The question addressed here is which of 8 crystals of space group P-3m1 has a density of 9.36 g/cm³, within 0.20 g/cm³. The density is calculated with PBEsol in the unnamed code, one candidate at a time.

The following table gives the mean atomic mass of every candidate, which is known in advance.

| candidate | mean atomic mass (u) |
|---|---|
| WMo3N4 | 66.0 |
| Ta5VC6 | 85.6 |
| Au5PdSn6 | 150.3 |
| ZrHf2O6 | 60.5 |
| Nb4Ru2CN | 75.0 |
| Ti2Ni | 51.5 |
| AgSn | 113.3 |
| Li2AgHF2 | 26.8 |

The choice is guided by earlier results for crystals of space group P-3m1, in which those with a higher mean atomic mass mostly also have a higher density.

The first crystal calculated is Ta5VC6, with the result 13.42 g/cm³. As the value exceeds the target, the next candidate is chosen with a lower mean atomic mass. This is Li2AgHF2 (26.8 u), which yields 4.46 g/cm³. A straight line through the last two results puts the target at a mean atomic mass of about 59.0 u. Of those left, ZrHf2O6 comes nearest (60.5 u), and it gives 9.35 g/cm³. The result matches the target of 9.36 g/cm³, so this is the crystal that was looked for.